Goal: find a crystal among 8 crystals that contain strontium with a density of states near the Fermi level of 0.38 states/eV per atom ± 0.02 states/eV per atom. Each candidate gets its own WC run in Quantum ESPRESSO. Before these calculations, the structures had been relaxed with PBE.

The candidates, with their mean atomic mass, which is known already:

| candidate | structure | mean atomic mass (u) |
|---|---|---|
| SrRuSO2 | P4/mmm | 50.55 |
| Sr2RuSnO6 | I4/m | 49.10 |
| Sr2MgReSe6 | Fm-3m | 85.96 |
| Sr2MgReO6 | Fm-3m | 48.17 |
| Sr2TiNbO6 | P4/mmm | 41.20 |
| Sr2ScVO6 | P4/mmm | 36.71 |
| Sr2RuS2O2 | Imm2 | 53.20 |
| Sr2MgIrO6 | Fm-3m | 48.78 |

Guide for the choice: in earlier results for crystals that contain strontium, those with a higher mean atomic mass mostly also have a higher density of states near the Fermi level. Starting with Sr2MgReSe6, the calculated density of states near the Fermi level is 0.78 states/eV per atom. The result is above the target, so the next candidate should have a lower mean atomic mass. Sr2RuS2O2 has 53.20 u and comes out at 0.45 states/eV per atom. A linear estimate from the two most recent results suggests a mean atomic mass of approximately 46.25 u. The nearest remaining candidate is Sr2MgReO6, with 48.17 u, which yields 0.39 states/eV per atom. This crystal fits the target of 0.38 states/eV per atom. The search ends here.